### Selection of a crystal with a required substitution energy from germanium-doped crystals

This entry records the search for a crystal, among 12 germanium-doped crystals, with a substitution energy of 0.35 eV, within 0.07 eV. The substitution energy is calculated with r2SCAN in the unnamed code, one candidate at a time.

Earlier calculations provide the change in volume per atom for every candidate, as given in the following table.

| candidate | crystal structure | defect | change in volume (%) |
|---|---|---|---|
| SiSn | R3m | Ge-doped, cell of 30 atoms | 0.356 |
| Sc4C3 | I-43d | Ge-doped, cell of 28 atoms | 5.405 |
| Ga2Ag2TeS3 | C2 | Ge-doped, cell of 32 atoms | 1.076 |
| SrSnO3 | Imma | Ge-doped, cell of 30 atoms | -2.737 |
| AlIn2As3 | P3m1 | Ge-doped, cell of 48 atoms | -0.015 |
| SrGa2Au2 | Cmme | Ge-doped, cell of 30 atoms | -0.043 |
| YIr2Si2 | I4/mmm | Ge-doped, cell of 25 atoms | 0.680 |
| ZrZnN2 | P3m1 | Ge-doped, cell of 36 atoms | 3.147 |
| GaInN2 | Cm | Ge-doped, cell of 36 atoms | 0.563 |
| Ga3In5Ir4 | P-43m | Ge-doped, cell of 24 atoms | -0.027 |
| AlAs | NiAs type | Ge-doped, cell of 72 atoms | 0.132 |
| Nb5Si3 | P6_3/mcm | Ge-doped, cell of 32 atoms | 0.366 |

For germanium-doped crystals, previous results show a tendency for the substitution energy to be higher where the change in volume per atom is larger. This is used to guide the search. Calculated first, Ge-doped AlAs gives a substitution energy of 1.34 eV. With the value too high, Ge-doped SrGa2Au2 is chosen next for its smaller change in volume per atom of -0.043 %. The calculation returns 0.22 eV. This lies below the target. With its larger change in volume per atom of -0.015 %, Ge-doped AlIn2As3 is calculated next and gives 1.38 eV. That is too high, so the next candidate has a smaller change in volume per atom: Ge-doped Ga3In5Ir4, at -0.027 %. It gives 0.34 eV. This crystal therefore meets the target of 0.35 eV within the tolerance and is the one sought.